This entry tracks a search for the biaxial strain in the (111) plane that brings the strain normal to the plane of BeO (zinc blende) to −0.22 %, within 0.05 %, using PBE calculations in VASP. Bear in mind that we can only look at -1.6, -0.8, +0.8 and +1.6 %, since those are the settings for which runs can be done here.

A first calculation at +1.6 % yields −0.46 %. The value so far is too low. Since a crystal that is stretched in a plane usually gets thinner across it, the next setting to try is −0.8 %, which gives 0.23 %.

A straight line through the last two runs reaches the target at about +0.77 %. The nearest available setting is +0.8 %, which gives −0.23 %. That is close enough to the target of −0.22 %, and the search ends.